## Selecting a crystal by band gap from among crystals of space group R-3

The aim is to find, among 13 crystals of space group R-3, one with a band gap of 5.43 eV within 0.20 eV. Candidates are calculated one by one using PBEsol in SIESTA. The mean nearest-neighbour distance of each candidate is known from earlier calculations and is listed below.

\begin{tabular}{lr}
\hline
candidate & mean nearest-neighbour distance (Å) \\
\hline
La2PtGeO6 & 2.06 \\
ZrCdB2O6 & 1.55 \\
CoNiSe3 & 2.35 \\
SiSn3O8 & 1.92 \\
SiPbF6 & 1.81 \\
CoNiO3 & 1.87 \\
CoNiS3 & 2.21 \\
NiCu5Sn6 & 2.55 \\
LiTaO3 & 1.96 \\
ZrPdF6 & 2.03 \\
AlInF6 & 1.86 \\
Ba2ScBiO6 & 2.23 \\
La2MgSiO6 & 1.96 \\
\hline
\end{tabular}

For crystals of space group R-3, earlier calculations indicate that a smaller band gap mostly accompanies a larger mean nearest-neighbour distance. The candidates are ranked accordingly.

We begin with Ba2ScBiO6, which gives 1.43 eV. The last result is short of the target, so the search moves to SiPbF6, which has a smaller mean nearest-neighbour distance (1.81 Å). It returns 5.56 eV. As this falls within the tolerance, the search ends with this crystal after two runs.